Aim: a crystal among 13 crystals that contain oxygen with a density of 4.3 g/cm³, within 0.2 g/cm³. Method: PET-OMAD-S in UPET, one candidate at a time. I use the known mean atomic mass of each candidate, given in this table:

| candidate | mean atomic mass (u) |
|---|---|
| Y2O3 (C2/m) | 45.16 |
| Li2TaNbO6 (R-3) | 38.37 |
| LiAg3O2 (Ibam) | 60.42 |
| NaNbO3 (R-3) | 32.78 |
| ScAuO2 (R-3m) | 68.48 |
| LiGaO2 (Pna2_1) | 27.17 |
| Na2W3O9 (P-3m1) | 52.96 |
| Si3GeO8 (C2) | 23.74 |
| ZrTiO4 (P-4m2) | 33.85 |
| KScO2 (R-3m) | 29.01 |
| La2O3 (R-3) | 65.16 |
| NaNb4O5F (P4/mmm) | 44.87 |
| Sr3Ca3V4O14 (Cmmm) | 33.79 |

Guide for the search: among crystals that contain oxygen, earlier results show that a higher mean atomic mass mostly comes with a higher density.

1. My first calculation is for Sr3Ca3V4O14. It gives 4.8 g/cm³.
2. With the result above the target, I go to a lower mean atomic mass and calculate KScO2 (29.01 u). It gives 3.6 g/cm³.
3. The linear estimate points to a mean atomic mass of about 31.80 u. I take NaNbO3, whose mean atomic mass of 32.78 u is nearest among the remaining ones, and get 4.2 g/cm³.

With this crystal the target is met, and I end the search after three runs.